**Density of VSe (Cmcm) as a function of biaxial strain in the (001) plane**

This section determines the biaxial strain in the (001) plane at which the density of VSe (Cmcm) reaches 6.377 g/cm³, within 0.010 g/cm³, using PBEsol calculations in the unnamed code. Calculations are available only at the settings 0, +1, +2 and +3 %.

The first run, at 0 %, gives 6.462 g/cm³. Physical reasoning fixes the next step. The present value is too high, and stretching a crystal usually lowers its density, so the search continues with +1 %, giving 6.406 g/cm³. The last step moved in the right direction but not far enough, so the next run is made at +3 %. It gives 6.305 g/cm³. A linear estimate from the last two results places the target near +1.6 %. The closest setting available, +2 %, yields 6.354 g/cm³. The search ends without a setting that satisfies the tolerance. The results for +1 % and +2 %, adjacent among the available settings, bracket the target of 6.377 g/cm³ without falling within the tolerance of it. The closest result is 6.354 g/cm³, obtained with +2 %. A straight line between the two results meets the target near +1.6 %.